Searching crystals that contain germanium for a given formation energy

Target: a formation energy of -2.08 eV/atom, within 0.07 eV/atom. Candidates: 11 crystals that contain germanium. Each is calculated in turn with PBEsol in VASP.

The table lists the known mean atomic mass for each candidate.

```
candidate    structure  mean atomic mass (u)
Ti2SiGe           C222                    49
Si3GeSn4O16       Immm                    37
ZrSi4Ge5         I-4m2                    57
Cd2GeSnAs4        Aem2                    89
Ni6Ge2P          P-62m                    59
Si5Ge4Sn3         P3m1                    66
Si2Ge3Sn3         P3m1                    79
Zn2GeO4           Cmmm                    38
ZnCu6Ge          P-6m2                    65
Ta2Si3Ge            C2                    86
Zn3In2GeO8          Cm                    45
```

Earlier results for crystals that contain germanium show that those with a higher mean atomic mass mostly have a higher formation energy. This guides the choice of candidate.

Ta2Si3Ge comes first. Its formation energy is -0.45 eV/atom.

Too high. Next comes Ti2SiGe, with a lower mean atomic mass of 49 u. Result: -0.35 eV/atom.

The result for Ti2SiGe moved away from the target, against the rule of thumb. So the mean atomic mass is not all that counts. The search continues. Since the value is too high, Si3GeSn4O16 is tried next for its lower mean atomic mass of 37 u. It gives -2.06 eV/atom.

The result lies within the tolerance, so this is the crystal being sought.